This section describes a search for the biaxial strain in the (001) plane that brings the volume per atom of KLaZr2O6 (I-42m) to 14.155 Å³, within a tolerance of 0.040 Å³. All runs used PBEsol in VASP 6.6.1. The setting can take only the values -2.4, -1.2, 0, +1.2 and +2.4 %, and no other values were available for the calculations.

The search begins at −1.2 %, with a result of 13.466 Å³. At this point the value is too low. It is known that stretching a crystal usually gives it more volume. Following this, we chose 0 %, which gives 13.682 Å³. Fitting a straight line to the last two points gives an estimate of about +2.6 %. The next run is at the nearest available setting, +2.4 %, and gives 14.144 Å³. With this, the target of 14.155 Å³ is met within the tolerance, and the search is finished after three runs.